Search over biaxial strain in the (0001) plane for MgBr2 (CdI2 type). Target band gap: 4.301 eV within 0.010 eV. Each run is a PBE+D3(BJ) calculation in Quantum ESPRESSO. Calculations can be done for -1, -0.5, 0, +0.5 and +1 % and for no other settings.

The first run is at 0 %. It gives 4.371 eV. This is too high. One run does not show which way to go, so a second run is made at -1 %. It gives 4.510 eV. The last two points on a straight line give about +0.50 % for the target. The run goes to +0.5 %, the nearest option, and gives 4.302 eV. This lies within the tolerance. The search ends.